## The substitution energy of point defects in crystals that contain arsenic and the search for a target value

The task here is to find, among 10 point defects in crystals that contain arsenic, a crystal whose substitution energy is 1.88 eV within 0.06 eV. Each candidate is calculated in turn with PBE in GPAW 26.7.0. Earlier calculations provide the change in volume per atom of every candidate. These values are collected in the following table.

| candidate | crystal structure | defect | change in volume (%) |
|---|---|---|---|
| Al3Sb2As | P3m1 | Hg-doped, cell of 24 atoms | 1.085 |
| AlInAs2 | P-4m2 | Pb-doped, +3% biaxial strain in the (001) plane, cell of 32 atoms | 1.861 |
| Al3AsP2 | Cm | S-doped, cell of 24 atoms | -1.552 |
| Al4SbAsP2 | R3m | Se-doped, cell of 32 atoms | -1.621 |
| Ga3AlAs4 | P3m1 | Sn-doped, cell of 32 atoms | 2.295 |
| AlIn2AsP2 | P3m1 | Zn-doped, +1.5% biaxial strain in the (0001) plane, cell of 24 atoms | -0.334 |
| Al2AsP | R3m | Te-doped, cell of 28 atoms | 1.191 |
| GaIn3As4 | R3m | Pb-doped, cell of 32 atoms | 2.511 |
| GaAlAs2 | Pmn2_1 | Pb-doped, cell of 32 atoms | 2.769 |
| GaBAs2 | R3m | Al-doped, cell of 28 atoms | -0.089 |

To guide the choice, we rely on earlier results for point defects in crystals that contain arsenic: in these, a larger change in volume per atom is mostly found together with a higher substitution energy.

1. Starting with Sn-doped Ga3AlAs4, we obtain a substitution energy of 1.40 eV.
2. We are below the target, so a crystal with a larger change in volume per atom comes next. For Pb-doped GaAlAs2, with 2.769 %, the value is 1.90 eV.

This crystal therefore meets the target of 1.88 eV within the tolerance, and the search ends after two runs.